The question is at which biaxial strain in the (100) plane the mean nearest-neighbour distance of W2MoSnTe4Se4 (Cm) reaches 2.659 Å, within 0.001 Å. I answered it with rev-vdW-DF2 calculations in VASP. The settings available to me are -1, 0, +1 and +2 %, and nothing in between.

At 0 %, the first result is 2.654 Å.
Right now the value is too low. Since stretching a crystal usually moves its atoms apart, I moved to +1 %. The value there is 2.659 Å.
That result meets the target within the tolerance. No further runs are needed.